# Finding a crystal with a set minimum direct gap among crystals of three elements

The search covers 8 crystals of three elements. Target: a minimum direct gap of 1.35 eV, within 0.03 eV. Each candidate is calculated in turn, with r2SCAN+rVV10 in VASP 6.6.1. The table lists the volume per atom for each candidate. The values come from earlier calculations.

```
candidate,structure,volume per atom (Å³)
Ge2Bi2Te5,P-3m1,31.169
MgSnS2,P4/nmm,25.878
Cd5Te3Se2,I-4m2,32.194
ScAlO3,cubic perovskite,9.356
Mo4Te7Se,P3m1,25.089
Ge2P2Te5,P-3m1,26.221
Mo4Se7S,Cm,20.394
ZnCdSe2,P-3m1,25.435
```

For crystals of three elements, volume per atom and minimum direct gap tend to move in opposite directions. Earlier results show a larger volume per atom mostly paired with a smaller minimum direct gap. This steers the choice.

1. The opening candidate, Ge2Bi2Te5, yields 0.79 eV.
2. The result falls short of the target. So the search moves to a smaller volume per atom, picking MgSnS2 (25.878 Å³). The result is 1.21 eV.
3. The linear estimate calls for a volume per atom near 24.114 Å³. The closest remaining candidate is Mo4Te7Se, with 25.089 Å³. The result is 0.62 eV.
4. Mo4Te7Se breaks the rule of thumb. Its result lies further from the target. So the volume per atom is not all that counts. To bring the value up, the next candidate is Mo4Se7S, whose volume per atom is smaller at 20.394 Å³. The result is 1.35 eV.

This is the crystal that was looked for. The search took four runs.